Target: a maximum zone-centre phonon frequency without LO shift of 148 cm⁻¹, within 20 cm⁻¹, for one of 10 crystals of space group Amm2. Calculations are done one at a time with PET-MAD-S 1.6 in UPET 0.3.1. For each candidate the table gives the mean atomic mass, which is known beforehand.

| candidate | mean atomic mass (u) |
|---|---|
| BaCdSn2 | 122 |
| TiVSi4 | 35 |
| Na5LiS6 | 26 |
| W2Si3Ge | 87 |
| Al3SiB5 | 18 |
| CaCdSn2 | 97 |
| Ag3Sn4 | 114 |
| AlB3Sb2P2 | 46 |
| SrCdSn2 | 109 |
| Sc5GaN6 | 32 |

Choice of candidate uses a trend from earlier results: among crystals of space group Amm2, those with a higher mean atomic mass mostly have a lower maximum zone-centre phonon frequency without LO shift.

Run 1 is Al3SiB5. Result: 937 cm⁻¹.

The result is above target. Next comes Ag3Sn4, whose mean atomic mass is higher at 114 u, and it gives 156 cm⁻¹.

It meets the target of 148 cm⁻¹. This is the crystal sought.